The search covers 12 crystals of space group Amm2, with a volume per atom of 11.12 Å³, within 0.60 Å³, as the aim. One candidate at a time is calculated with PBE in the unnamed code.

The mean atomic mass of each candidate is already known and is listed below.

```
candidate     mean atomic mass (u)
Sr2ZrTiO6                    41.03
Ga3InP4                      55.99
V2W5N7                       79.94
Ge4Sn2TeSeS4                 71.90
Al2In2AsP3                   56.43
Si3Ge5                       55.93
MgZr4ZnO10                   38.41
Be3CdO4                      25.43
In2BrCl                      86.25
Pd3PtSi2Ge2                  89.47
Sc6AlGa3N10                  32.30
ScPb2BiO6                    76.43
```

Earlier results for crystals of space group Amm2 show that those with a higher mean atomic mass mostly have a larger volume per atom. The choice of candidate follows this rule.

For Al2In2AsP3, the first candidate, the volume per atom comes out as 24.12 Å³. Too high. Moving to a lower mean atomic mass, the next candidate is Be3CdO4 (25.43 u), which gives 9.66 Å³. The last two results, joined by a straight line, point to a mean atomic mass of about 28.56 u. Of the remaining crystals, Sc6AlGa3N10, with 32.30 u, is closest and gives 10.80 Å³. This is the crystal in question, and no further candidates need be examined.